We want to find the strain along [001] under uniaxial stress at which GeSn2N4 (P2_1/m) has a minimum direct gap of 0.40 eV, to within 0.01 eV, using LDA in SIESTA. These calculations start from structures that had already been relaxed with r2SCAN. Only the settings -1.5, 0, +1.5 and +3 % are available for runs, so the search is limited to these.

The search begins at −1.5 %, where the value is 0.57 eV. The first run used the setting at the very end of the range, and its result came out too high. That leaves only the settings on one side of it, so the next run used +1.5 %, which gave 0.47 eV. A linear estimate based on the last two runs suggests about +3.6 %, so the next run is at +3 %, which comes out at 0.40 eV. This meets the tolerance, and the search is finished.